Calculations with VASP at the PBEsol level are employed to determine the strain along [0001] under uniaxial stress at which the volume per atom of NiAg (R-3m) equals 13.595 Å³ within 0.005 Å³. It should be kept in mind that the available settings are limited to 0, +0.5, +1 and +1.5 %.

The first run, at 0 %, gives 13.530 Å³. The result so far was too low, and since stretching a crystal usually gives it more volume, the next run used +1 %, which gave 13.597 Å³.

The result is therefore close enough to the target, and the search concluded after two runs. Between the calculated settings, exactly 13.595 Å³ would correspond to roughly +0.970 %.